The question was at which biaxial strain in the (001) plane the in-plane stress of Al2GaN3 (Cm) would come to 3.9 GPa, with a tolerance of 0.4 GPa. Calculations with PBE in VASP were used to answer it. Runs were limited to -1, -0.5, +0.5 and +1 %, and the answer was sought among these settings only.

The first run, at -0.5 %, gave -1.9 GPa. The next setting followed from physics: more stretching needs more tensile stress. As the value was too low, we ran +0.5 %, which gave 1.8 GPa. A linear estimate from the last two runs put the target at about +1.07 %, so we ran at +1 %, the closest setting available. It gave 3.6 GPa. This met the requirement, and no further runs were made.